**Tuning the density of AlNi3 (Cu3Au type) by biaxial strain in the (001) plane**

Calculations with r2SCAN, done in VASP 6.6.1, are used to find the biaxial strain in the (001) plane at which the density of AlNi3 (Cu3Au type) comes to 7.631 g/cm³, within a tolerance of 0.010 g/cm³. For reference, the available settings are -2, -1, 0, +1 and +2 %, and no others.

At +2 %, the first calculation yields 7.586 g/cm³.

It is known that stretching a crystal usually lowers its density. With the current value too low, the next setting to try is 0 %, which yields 7.693 g/cm³.

A straight line through the last two runs reaches the target at about +1.2 %. The nearest available setting is +1 %, which gives 7.637 g/cm³.

That is close enough to the target of 7.631 g/cm³, and the search stops here.